The effective hole mass is calculated with mBJ in VASP for one candidate at a time, until one of 8 crystals that contain beryllium gives 1.238 mₑ within 0.100 mₑ. The crystal structures were relaxed with PBE before these calculations.

Values of band gap already calculated for the candidates are collected in the following table.

| candidate | structure | band gap (eV) |
|---|---|---|
| Li2Be2GeS | P4mm | 0.951 |
| ZnBeTeSe | P3m1 | 2.031 |
| MgBeO2 | P3m1 | 5.934 |
| NaBeAs | half-Heusler | 2.427 |
| BeCd2SeS2 | P3m1 | 2.105 |
| Be2Cd3S5 | R3m | 2.831 |
| RbBe2BO3F2 | R32 | 9.778 |
| ZnBeCd2Se4 | Pm | 2.184 |

For crystals that contain beryllium, earlier calculations indicate that the effective hole mass is mostly larger where the band gap is larger. Candidates are selected with this in mind. The search starts with NaBeAs, for which 0.296 mₑ is obtained. This is too low, so a crystal with a larger band gap is taken next: MgBeO2, with 5.934 eV. It gives 3.229 mₑ. A straight line through the last two results puts the target at a band gap of about 3.553 eV. Be2Cd3S5 comes nearest among those left (2.831 eV) and gives 0.692 mₑ. For the target of 1.238 mₑ, the search was concluded without a result. It is inferred from the computed values and the search rule that a band gap between 2.831 eV and 5.934 eV would be needed. No untried candidate is found in that window. The closest computed value, 0.692 mₑ, belongs to Be2Cd3S5.